Question: what pressure gives Ga2In6Te7S (Amm2) a mean nearest-neighbour distance of 2.868 Å, within 0.001 Å? The runs below use PBE as implemented in Quantum ESPRESSO 7.5. Available settings: 0, 1, 2 and 3 GPa. Calculations at other settings are not possible.

Run one, at 2 GPa: 2.847 Å. So far the result is too low. Because pressure usually brings the atoms closer together, the next run used 0 GPa. It gives 2.868 Å. This result lies within the tolerance of the target, and I stop after two runs.